Candidates from crystals that contain gallium with a prescribed band gap

We sought, among 9 crystals that contain gallium, a crystal with a band gap of 0.9 eV, within 0.1 eV. The band gap was calculated for one candidate at a time with LDA in FLEUR. Prior to these calculations, the geometries were optimised with PBE. The following table gives the known mean atomic mass for every candidate.

| candidate | mean atomic mass (u) |
|---|---|
| GaAuO3 (C2/c) | 62.9 |
| Al2GaInO6 (R3) | 33.5 |
| AlGa2InO6 (Cm) | 37.7 |
| Sc2AlGa (Cmmm) | 46.7 |
| Ga3AlN4 (Pmc2_1) | 36.5 |
| Ga2Pt (P4/mmm) | 111.5 |
| YGa2N3 (P-3m1) | 45.1 |
| CrGaFeCu (P4mm) | 60.3 |
| Ga4TeSeS2 (Pm) | 68.7 |

The choice of the next candidate draws on earlier results for crystals that contain gallium, in which a higher mean atomic mass was mostly accompanied by a smaller band gap.

The first candidate is Al2GaInO6, for which the band gap comes out at 2.9 eV.

The value lies above the target. The next candidate, Ga4TeSeS2, has a higher mean atomic mass of 68.7 u and yields 0.9 eV.

Its value matches the target of 0.9 eV within the tolerance, so this is the crystal being looked for.